The band gap of crystals that contain lutetium: a targeted search

This page records a search among 11 crystals that contain lutetium for a band gap of 4.073 eV (tolerance 0.100 eV). Each candidate was calculated individually with HSE06@PBE as implemented in GPAW. Structural relaxation was carried out beforehand with r2SCAN, and the resulting structures were used without further change.

Each candidate is listed below together with its known mean atomic mass.

| candidate | structure | mean atomic mass (u) |
|---|---|---|
| Lu2TaNbO8 | Immm | 62.65 |
| LuYCl3F3 | Fmm2 | 53.40 |
| LaLuO3 | P2_1/m | 72.38 |
| Lu2MgO4 | I4/mmm | 62.61 |
| LuYO3 | P3m1 | 62.37 |
| LuYAl2O6 | P-3m1 | 41.38 |
| LuNbO4 | I4_1/amd | 55.31 |
| LuAl2BiO6 | P4/mmm | 53.39 |
| CsLuCdSe3 | Cmcm | 109.53 |
| CsLuSeS | P2/m | 104.73 |
| Lu2Si2O7 | Fd-3m | 47.10 |

Among crystals that contain lutetium, a higher mean atomic mass has in earlier results mostly gone together with a smaller band gap, and the search makes use of this.

The search begins with LuNbO4, which gives 6.047 eV. The next candidate is LaLuO3, selected for its higher mean atomic mass of 72.38 u, since the previous value was too high. Its result is 5.869 eV. To lower the result, a candidate with a higher mean atomic mass is needed. CsLuSeS, at 104.73 u, gives 2.776 eV. No untried candidate has a mean atomic mass in the range from 72.38 u to 104.73 u, which is where the results so far and the guiding rule place the wanted crystal. The search therefore stops here. The nearest value obtained was 2.776 eV, for CsLuSeS.